# Adjusting biaxial strain in the (100) plane to reach a chosen density in CdHg2S3 (Cm)

Task: set the biaxial strain in the (100) plane so that the density of CdHg2S3 (Cm) is 6.91 g/cm³, within 0.01 g/cm³. Method: Stillinger-Weber. Program: LAMMPS 22 Jul 2025. The choice of setting is limited to -3, -2, -1 and 0 %.

First run at 0 %. Result: 6.74 g/cm³. Result so far: too low. From physics, stretching a crystal usually lowers its density. The search therefore continues with -2 %, which gives 6.91 g/cm³. This matches 6.91 g/cm³ within the tolerance. The search stops after two runs.